**How pressure controls the volume per atom of Ni4B3 (Pnma)**

At what pressure does the volume per atom of Ni4B3 (Pnma) reach 7.99 Å³, within 0.01 Å³? Calculations with PBEsol in VASP answer this. We may pick from 0, 3, 6 and 9 GPa. No other setting can be run.

At 0 GPa, the first run gives 8.16 Å³.

We know that pressure lowers the volume per atom. The current value is too high. This points to 3 GPa as the next setting. The result is 8.07 Å³.

By a straight line through the last two points, the target lies at about 5.7 GPa. The run at 6 GPa, the nearest setting, gives 7.99 Å³.

This is within the tolerance. The search ends.